## Finding a crystal with a set density among crystals of space group Immm

The question was which of 9 crystals of space group Immm has a density of 5.04 g/cm³, within 0.10 g/cm³. We calculated the density for one candidate at a time with PBEsol in GPAW 26.7.0.

Each candidate's mean atomic mass was available before the search:

| candidate | mean atomic mass (u) |
|---|---|
| Hf3SiO8 | 57.63 |
| Li8S | 9.73 |
| AlCo2Ir | 84.27 |
| Ba2Hf2SiCl5 | 83.70 |
| Co2NiSi6 | 38.34 |
| BaY2CoO5 | 50.45 |
| TiGe2 | 64.38 |
| BaY2FeO5 | 50.11 |
| Co2MoB4 | 36.72 |

The choice followed earlier results for crystals of space group Immm, in which a higher mean atomic mass was mostly accompanied by a higher density.

1. We started with TiGe2, which gave 6.82 g/cm³.
2. This was too high, so a crystal with a lower mean atomic mass came next: BaY2FeO5, whose mean atomic mass is 50.11 u. It gave 6.20 g/cm³.
3. Since the result was too high, we chose Co2NiSi6, with a lower mean atomic mass (38.34 u). Its result was 5.02 g/cm³.

So this was the crystal in question, found after three runs.